Target: a density of 5.39 g/cm³ (tolerance 0.01 g/cm³) for MnBiS2Cl (C2/m), adjusted through the biaxial strain in the (001) plane. Method: PBEsol, GPAW 26.7.0. Within this data set, the setting takes the values 0, +1, +2 and +3 % only.

A first run was made at 0 %. It gives 5.60 g/cm³. It is known that stretching a crystal usually lowers its density. As the value so far is too high, the next run used +1 % and yielded 5.53 g/cm³. Drawing a straight line through the last two points places the target at about +3.0 %. The run at +3 %, the nearest available setting, gives 5.39 g/cm³. This value lies within the tolerance of the target, and the search stops here.